Question: which of 10 crystals that contain gallium has a formation energy of -2.36 eV/atom, within 0.10 eV/atom? The formation energy is calculated with MACE-MPA-0+D3(BJ) in MACE 0.3.16, one candidate at a time.

Each candidate has a known volume per atom from earlier work. The values are these:

```
candidate    structure  volume per atom (Å³)
LaGaIn2O6           R3                12.824
Ga2Se3S2            Cm                23.531
GaIn4As5           R3m                27.621
AlGa3O6             R3                 9.469
Lu2AlGaO6        P-6m2                11.549
GaIn3S4             Cm                25.913
AlGa3In2As6         Cm                24.759
GaIn5As2P4          Pm                25.833
Ga2S5             C2/m                21.564
AlGaO3             R32                 9.183
```

The choice rests on earlier results for crystals that contain gallium. In these, the volume per atom and the formation energy mostly rise together.

The first candidate is GaIn4As5. Its formation energy comes out at -0.19 eV/atom. The result is above the target. So the next pick is LaGaIn2O6, with a smaller volume per atom of 12.824 Å³. It gives -2.31 eV/atom. The tolerance is met, so this is the crystal we wanted.